The ionisation energy of films that contain tellurium and how to select by it

Consider 9 films that contain tellurium. Using r2SCAN in the unnamed plane-wave code, we calculate the ionisation energy candidate by candidate until one reaches 4.900 eV within 0.030 eV. We start from what earlier calculations have already established, namely the band gap of each candidate, given in the table that follows.

```
candidate,crystal structure,film,band gap (eV)
ZrGeTe4(110),Cmc2_1,3.9 Å,1.487
Zn4BeTe2Se3(100),Imm2,6.1 Å,1.810
TeO2(100),P2_12_12_1,8.6 Å,3.011
Zn2CdHg2Te5(010),Imm2,6.7 Å,1.310
SnPbTeS(11-20),R3m,4.4 Å,1.472
SnPb4Te2S3(010),I4mm,12.5 Å,0.648
Zn4TeSe2S(100),I-42m,11.4 Å,1.051
Pb5Te3Se2(11-20),R-3m,8.9 Å,1.264
Mg5Zn5Te6S4(110),–,"11 Å, S at the surface",2.052
```

The search is guided by a trend seen in earlier results for films that contain tellurium. In these, the ones with a larger band gap mostly have a higher ionisation energy as well.

For Zn4TeSe2S(100), our first candidate, the result is 4.819 eV. The value lies below the target, so the next candidate should have a larger band gap. We take Pb5Te3Se2(11-20), with 1.264 eV, and obtain 4.905 eV. With this result the search ends, since the crystal matches the target of 4.900 eV.